The question here is which of 10 crystals that contain germanium has a density of 13.4 g/cm³, within 0.3 g/cm³. The density is calculated one candidate at a time with PBEsol in VASP 6.6.1. Before the search starts, the mean atomic mass of each candidate is known. The values are given below.

```
candidate             mean atomic mass (u)
HfSi2GeO8 (P2)                          36
VNi2Pd3Ge3 (Amm2)                       78
Cu4Hg2GePbSe2S6 (Cm)                    80
VNi2Pt3SiGe2 (Pm)                      103
PtIrSiGe (Pmn2_1)                      122
SrNi2Ge2 (I4/mmm)                       70
Ca2GeO4 (P2_1/c)                        31
InGeSbS4 (I-4m2)                        62
Mg2GeTe2O2 (Cm)                         58
Pd4SiGe3 (Pm)                           84
```

For crystals that contain germanium, previous calculations suggest that a higher mean atomic mass usually goes together with a higher density. The search made use of this trend.

1. Starting with SrNi2Ge2, the density comes out as 6.7 g/cm³.
2. The result lies below the target, so PtIrSiGe is tried next, as its mean atomic mass is higher (122 u). It gives 13.4 g/cm³.

The result is within the tolerance, which means this crystal is the answer, found after two runs.